Out of 10 crystals of space group P3m1 that contain phosphorus, the search looks for one with a minimum direct gap of 2.72 eV ± 0.09 eV. Each candidate is calculated in turn with r2SCAN in the unnamed code.

For reference, the formation energies of the candidates, taken from earlier calculations, are as follows.

```
candidate   formation energy (eV/atom)
Al5GaAs3P3                       -0.65
Al3AsP2                          -0.70
B3SbAsP                           0.02
In3As2P                          -0.38
Al2InAsP2                        -0.57
Al3As2P                          -0.66
Ga3As2P                          -0.47
AlIn5As2P4                       -0.24
Al3SbAsP                         -0.49
AlIn2SbP2                        -0.36
```

Earlier results for crystals of space group P3m1 that contain phosphorus show that those with a higher formation energy mostly have a smaller minimum direct gap. This guides the choice of the next candidate.

1. Ga3As2P is taken first. Its minimum direct gap comes out as 1.30 eV.
2. Since the result is below target, Al3AsP2 is chosen for its lower formation energy of -0.70 eV/atom. It gives 2.93 eV.
3. A linear estimate from the last two results places the target near a formation energy of -0.67 eV/atom. The closest remaining candidate is Al3As2P, at -0.66 eV/atom, which yields 2.75 eV.

With this result the target of 2.72 eV is met within the tolerance, and this crystal is therefore the answer.